### The elastic constant C33 of crystals that contain hydrogen: a targeted search

Which of 9 crystals that contain hydrogen has an elastic constant C33 of 134 GPa, within 4 GPa? The elastic constant C33 was calculated for one candidate at a time with MACE-MPA-0+D3(BJ) in MACE 0.3.16. Values of the mean nearest-neighbour distance from earlier calculations are available for all candidates and are shown in the table.

```
candidate  structure  mean nearest-neighbour distance (Å)
Li2PtH4       I4/mmm                               1.8115
Cd3H4O5        P-3m1                               1.4275
K2CaH2Br2     P4/mmm                               2.6607
AgH         wurtzite                               1.9175
Li2NiH4       I4/mmm                               1.6831
ZnH2O2         P-3m1                               1.2060
K2SrH2Br2     P4/mmm                               2.7905
RbScH4         I-4m2                               2.0850
RbInH4         I-4m2                               1.9735
```

Among crystals that contain hydrogen, a larger mean nearest-neighbour distance has in earlier results mostly gone together with a lower elastic constant C33, and the search makes use of this.

The value obtained for K2CaH2Br2, the starting candidate, is 25 GPa. To raise the result, a candidate with a smaller mean nearest-neighbour distance is needed. Cd3H4O5, at 1.4275 Å, gives 45 GPa. The value lies below the target. ZnH2O2, whose mean nearest-neighbour distance is smaller at 1.2060 Å, is therefore calculated next and gives 134 GPa. Since the value is within the tolerance, this crystal is identified as the one sought, and no further candidates need to be examined.